Which of the 9 crystals of space group Pmm2 has a maximum atomic spin moment of 0.75 μB, within 0.02 μB, is found by calculating candidates in turn with revPBE in FLEUR MaX-R8.1. The crystal structures had been relaxed with PBEsol beforehand.

The table gives the density of states near the Fermi level of the candidates, taken from earlier calculations.

\begin{tabular}{lr}
\hline
candidate & DOS within 0.2 eV of the Fermi level (states/eV per atom) \\
\hline
MnCoNi6 & 1.144 \\
MnNi6Pt & 1.330 \\
MnFeNi6 & 0.962 \\
MnCoNi5Os & 1.165 \\
Ni6PdPt & 1.803 \\
FeNi6Pt & 1.239 \\
MnFeNi3Pt3 & 0.659 \\
MnFeCoNi5 & 0.739 \\
MnFeNi3Pd3 & 0.688 \\
\hline
\end{tabular}

In earlier results for crystals of space group Pmm2, the density of states near the Fermi level and the maximum atomic spin moment mostly move in opposite directions: a higher density of states near the Fermi level, a smaller maximum atomic spin moment. This trend guides the search among the candidates.

For MnNi6Pt, the first candidate, the calculated maximum atomic spin moment is 3.30 μB. The value is above the target. The next candidate, Ni6PdPt, has a higher density of states near the Fermi level of 1.803 states/eV per atom and yields 0.75 μB. This crystal meets the target 0.75 μB within the tolerance, so it is the one sought. The search ends after two runs.